**A search of crystals that contain oxygen for a specified Young's modulus**

Which of 15 crystals that contain oxygen has a Young's modulus of 232.79 GPa, within 7.00 GPa? We calculated the Young's modulus with SevenNet-0 in SevenNet, one candidate at a time. Earlier calculations provide the volume per atom for all candidates, as summarised below.

```json
[
  {"candidate": "LaScHf2O7", "structure": "C2/c", "volume per atom (Å³)": 16.581},
  {"candidate": "SrTi2SnO6", "structure": "Fm-3m", "volume per atom (Å³)": 12.291},
  {"candidate": "Al2Ga2SiO8", "structure": "C2/m", "volume per atom (Å³)": 10.216},
  {"candidate": "Sr3BPO3", "structure": "P6_3/mmc", "volume per atom (Å³)": 19.596},
  {"candidate": "CaMoSnO6", "structure": "P312", "volume per atom (Å³)": 13.797},
  {"candidate": "ZnGe2O5", "structure": "P-1", "volume per atom (Å³)": 11.088},
  {"candidate": "Fe2Sb2O7", "structure": "C2/m", "volume per atom (Å³)": 14.590},
  {"candidate": "LuScTaNbO8", "structure": "P2", "volume per atom (Å³)": 12.380},
  {"candidate": "BaSrTiNbO6", "structure": "P4/mmm", "volume per atom (Å³)": 13.408},
  {"candidate": "Rb2PbSeSO6", "structure": "R-3m", "volume per atom (Å³)": 19.174},
  {"candidate": "GaCuO2", "structure": "P3m1", "volume per atom (Å³)": 12.307},
  {"candidate": "LaAlO3", "structure": "R-3c", "volume per atom (Å³)": 11.146},
  {"candidate": "TaZnO3", "structure": "cubic perovskite", "volume per atom (Å³)": 12.781},
  {"candidate": "MgZnIn4O8", "structure": "F-43m", "volume per atom (Å³)": 13.274},
  {"candidate": "MgZn4CdO6", "structure": "R3", "volume per atom (Å³)": 13.068}
]
```

Earlier results for crystals that contain oxygen show that those with a larger volume per atom mostly have a lower Young's modulus. This trend was used to guide the choice among the candidates.

The calculation for LaScHf2O7, taken first, gives 71.17 GPa. Since the result is too low, ZnGe2O5, whose volume per atom is smaller at 11.088 Å³, was calculated next, giving 128.00 GPa. The value lies below the target. The next candidate, Al2Ga2SiO8, has a smaller volume per atom of 10.216 Å³ and gives 230.41 GPa. This agrees with the target of 232.79 GPa within the tolerance, so this crystal is the one sought, identified after three runs.